This search aims to find the biaxial strain in the (110) plane at which SiGe7 (P-43m) attains a minimum optical phonon frequency of 72.44 cm⁻¹, to within 0.50 cm⁻¹, using PBEsol calculations in GPAW 26.7.0. Because the runs could be performed only at -2, -1, 0, +1 and +2 %, the search for the wanted value is restricted to these settings.

Starting at -1 %, the calculation returns 67.64 cm⁻¹. That value falls short of the target, but one run alone does not tell which way to move, so we add a run at 0 %, which gives 70.19 cm⁻¹. A straight line through the last two runs reaches the target at about +0.9 %. The nearest available setting is +1 %, which gives 72.45 cm⁻¹. The result falls within the tolerance, which ends the search after three runs.